**Selecting from crystals that contain platinum a crystal of given longitudinal speed of sound**

Calculations with UPET 0.3.1, using PET-OMat-S, are performed candidate by candidate in order to find which of 11 crystals that contain platinum has a longitudinal speed of sound of 5.61 km/s, within 0.09 km/s.

Each candidate's mean atomic mass is known from the outset and appears in the table that follows.

```
candidate      structure  mean atomic mass (u)
CdAuPdPt            P2/m                 152.7
Al2Ni5Pt          I4/mmm                  67.8
CoPtRuSi6           P3m1                  58.2
Fe2Pd3Pt3           P4mm                 127.0
Mn5Ni2Pt3         P4/mmm                  97.7
AlPt               P2_13                 111.0
PtTe2               Pa-3                 150.1
MnCrCd2Pt2            Cm                 120.3
Ni2PtIrSi2Ge2         Pm                  88.3
La2AuPt             Amm2                 167.5
Al6CoPtRh4        P4/mmm                  69.0
```

Which candidate to try is decided with reference to crystals that contain platinum, for which earlier work shows that a higher mean atomic mass is mostly accompanied by a lower longitudinal speed of sound.

Starting with PtTe2, one obtains a longitudinal speed of sound of 3.33 km/s.

This is too low, so a crystal with a lower mean atomic mass is taken next: CoPtRuSi6, whose mean atomic mass is 58.2 u. It gives 5.65 km/s.

The target of 5.61 km/s is matched to within the tolerance, and the search among the crystals stops here.